The search covers 9 films with (11-20) faces that contain bismuth. Sought: a work function of 4.33 eV within 0.02 eV, calculated with PBE in GPAW, one candidate per run. Earlier calculations give the following mean nearest-neighbour distance for the candidates.

| candidate | crystal structure | film | mean nearest-neighbour distance (Å) |
|---|---|---|---|
| GaInBi2(11-20) | R-3m | 6.4 Å | 2.934 |
| Bi(11-20) | – | 9 Å, Bi at the surface | 3.065 |
| Sn2Bi3(11-20) | – | 12 Å, Sn at the surface | 3.024 |
| Ba2AgAuBi2(11-20) | P-6m2 | 7.5 Å | 3.034 |
| In2Bi3(11-20) | – | 12 Å, In at the surface | 3.087 |
| VMnBi2(11-20) | P-3m1 | 8.4 Å | 2.781 |
| MnBi(11-20) | NiAs type | 6.5 Å | 2.824 |
| In2Bi(11-20) | P6_3/mmc | 5.5 Å | 3.227 |
| GeBi(11-20) | – | 9 Å, Ge at the surface | 2.669 |

Among films with (11-20) faces that contain bismuth, those with a larger mean nearest-neighbour distance have mostly had a smaller work function in earlier results. The choice follows this trend.

First run on Bi(11-20): 4.07 eV. A smaller mean nearest-neighbour distance should raise the result. Candidate MnBi(11-20) (2.824 Å) gives 4.12 eV. Being below the target, this result points to a crystal with a smaller mean nearest-neighbour distance. GeBi(11-20), whose mean nearest-neighbour distance is 2.669 Å, gives 4.33 eV. This crystal is the one sought. Search complete.